**Locating the pressure at which WMoO6 (P4mm) attains a target lattice parameter c**

This study identifies, by calculation, the pressure required for the lattice parameter c of WMoO6 (P4mm) to equal 3.9419 Å within 0.0060 Å. All runs use PBE as implemented in VASP. The settings considered here are limited to 0, 1.5, 3 and 6 GPa.

The first calculation, at 3 GPa, gives 3.9888 Å.

The present value is too high. Because pressure usually shortens the lattice parameters, the appropriate next setting is 6 GPa, and this yields 3.9424 Å.

This value meets the target within the tolerance, and no further calculations are required.